Which strain along [001] under uniaxial stress gives Ba3Ti2SnO9 (P4/mmm) a transverse strain of 0.33 %? The tolerance is 0.04 %. Runs with PBE in VASP 6.6.1 settle this. Each run must use one of the settings -1.6, -0.8, +0.8 and +1.6 %.

The search starts at +1.6 %. The value there is -0.41 %. The result up to now is too low. The relevant fact is that a crystal that is stretched in one direction usually shrinks across it. This points toward +0.8 %. At +0.8 % the value is -0.21 %. A straight line through the last two runs reaches the target at about -1.36 %. The nearest available setting is -1.6 %. It gives 0.43 %. The target lies between the results at -1.6 % and +0.8 %. The next run is at -0.8 %, between the two. It gives 0.21 %. No available setting meets the target of 0.33 %. The two neighbouring settings -1.6 % and -0.8 % bracket it. Both results fall outside the tolerance. The nearest is -1.6 %, which gives 0.43 %. Linear interpolation puts the target near -1.24 %.